This section reports on a search for the pressure at which Ti3WSi4 (Pm) attains a mean nearest-neighbour distance of 2.4437 Å, with a tolerance of 0.0020 Å. All runs use PBE in Quantum ESPRESSO 7.5. The available settings are limited to 0, 2.5, 5 and 7.5 GPa, and calculations at intermediate values are not possible.

The initial run was made at 0 GPa and produced 2.4747 Å. The value obtained so far is too high. Since pressure usually brings the atoms closer together, the next run was made at 5 GPa, which gives 2.4536 Å. A linear estimate from the last two results places the target at about 7.3 GPa. The run was made at 7.5 GPa, the closest setting available, and yielded 2.4437 Å. This value agrees with the target of 2.4437 Å within the tolerance, and the search ends here.